**Finding a crystal with a specified volume per atom among crystals of three elements**

We ask which of 10 crystals of three elements has a volume per atom of 11.274 Å³, within 0.500 Å³. We compute the volume per atom for one candidate at a time with PBE in the unnamed plane-wave code.

The following table gives the known mean atomic mass for all candidates.

```
candidate  structure  mean atomic mass (u)
CaNi2Se4      spinel                    68
Ga6P5N          P31m                    49
VCr3C4          Pmmm                    32
SrCd2P2        P-3m1                    75
In2CO            R3m                    64
AgSbO3         Fd-3m                    56
BaBe3O4        P-62c                    29
SnSiO4      I4_1/amd                    35
Ni2SeS         P-6m2                    57
Fe2NiPt         P2/m                    91
```

Among crystals of three elements, those with a higher mean atomic mass mostly have a larger volume per atom, according to earlier results. The search uses this trend.

The first candidate is Fe2NiPt. Its volume per atom comes out as 12.786 Å³.

The value lies above the target, so we move to a lower mean atomic mass. SrCd2P2 has 75 u and gives 24.320 Å³.

Against the rule of thumb, SrCd2P2 increases the distance to the target. The mean atomic mass is thus not all that counts. Since the value is above the target, we try VCr3C4, with a lower mean atomic mass of 32 u. This gives 8.641 Å³.

The last two results define a straight line. It meets the target at a mean atomic mass of roughly 39 u. We take SnSiO4 (35 u), the nearest candidate left, and obtain 10.988 Å³.

The search is complete after four runs, as this crystal meets the target within the tolerance.